The aim is to find the pressure at which CoSi2 (fluorite) has an electron mean free path at 300 K of 11.39 nm within 0.06 nm, using PBEsol calculations in the unnamed plane-wave code. Runs are available only at 0, 2, 4 and 8 GPa.

We begin at 2 GPa and obtain 11.13 nm. This is too low, and one run does not show which way to go, so a second run is made at 8 GPa. It gives 11.97 nm. A straight line through the last two runs reaches the target at about 3.9 GPa. The nearest available setting, 4 GPa, gives 11.42 nm. The search is complete after three runs, since this value is within the tolerance.

For reference, the runs are listed below in the order performed.

| pressure (GPa) | electron mean free path at 300 K (nm) |
|---|---|
| 2 | 11.13 |
| 8 | 11.97 |
| 4 | 11.42 |